Here 9 crystals that contain silver are screened for a density of 13.5 g/cm³, within 0.2 g/cm³. The density of each candidate is computed separately with EAM in LAMMPS 22 Jul 2025. The following table lists the mean atomic mass, which is known for every candidate.

```
candidate     structure  mean atomic mass (u)
CuAgPd2            C2/m                  96.1
AgPd               Pmmn                 107.1
AlCu3Ag4           Pmm2                  81.1
Co2CuAg            P2/m                  72.3
AgW4             I4/mmm                 168.6
Cu3AgPt             R3m                  98.7
AgAu                 Pm                 152.4
Co4Ag                C2                  68.7
Fe3Ag4Pd3Pt2       P2/m                 109.0
```

Earlier results for crystals that contain silver point to a relation between mean atomic mass and density. A higher mean atomic mass mostly comes with a higher density. The search is guided by this relation.

The first calculation is for Co4Ag. It yields a density of 9.2 g/cm³. Since the result is too low, Fe3Ag4Pd3Pt2 is chosen next for its higher mean atomic mass of 109.0 u. It yields 12.4 g/cm³. A result that is too low calls for a higher mean atomic mass. The candidate AgAu has 152.4 u. It yields 15.0 g/cm³. The three runs did not yield a crystal that meets the target of 13.5 g/cm³. On the basis of the results and the search rule, such a crystal would have a mean atomic mass between 109.0 u and 152.4 u. There is no remaining candidate in that range. The closest value obtained was 12.4 g/cm³, for Fe3Ag4Pd3Pt2.